## Screening crystals of space group R-3m for volume per atom

Which of 11 crystals of space group R-3m has a volume per atom of 36.726 Å³, within 0.900 Å³? The volume per atom is calculated with PBE+D3 in CP2K, one candidate at a time. Known values of the mean atomic mass for all candidates are given below.

| candidate | mean atomic mass (u) |
|---|---|
| AlAuO2 | 64 |
| LiAlO2 | 16 |
| Mg | 24 |
| NaAgBr2 | 73 |
| LaCuO2 | 59 |
| BP | 21 |
| BaSrI2F2 | 86 |
| LiAgH2 | 29 |
| SrCaI2F2 | 70 |
| MgAl2N2 | 21 |
| CdI2 | 122 |

The choice among crystals of space group R-3m is guided by earlier results. Within crystals of space group R-3m, a higher mean atomic mass mostly comes with a larger volume per atom.

1. First, LiAgH2 is calculated: 10.274 Å³.
2. Too low, so the search moves to a higher mean atomic mass. BaSrI2F2, with 86 u, gives 32.786 Å³.
3. Since the value is below the target, CdI2 is chosen for its higher mean atomic mass of 122 u. Its result is 36.856 Å³.

This is the crystal that was looked for, and the search ends.